## GaH3NF3 (Aem2) and its minimum direct gap: a scan of biaxial strain in the (010) plane

To find the biaxial strain in the (010) plane giving GaH3NF3 (Aem2) a minimum direct gap of 5.547 eV (tolerance 0.005 eV), a series of WC calculations was carried out in GPAW. All structures used here had previously been relaxed with r2SCAN. Results can only be obtained for 0, +0.75, +1.5 and +2.25 %.

The search begins at 0 %, which gives 5.604 eV. A value above the target from the first run, taken at an end of the range, leaves only one direction open. Next in that direction is +0.75 %, with a result of 5.585 eV. On a linear estimate from the two latest runs, the target lies near +2.25 %. The nearest setting is +2.25 %, giving 5.495 eV. A linear estimate from the last two runs puts the target at roughly +1.38 %. The closest setting available is +1.5 %, and it gives 5.546 eV. This lies within the tolerance, so the search ends here.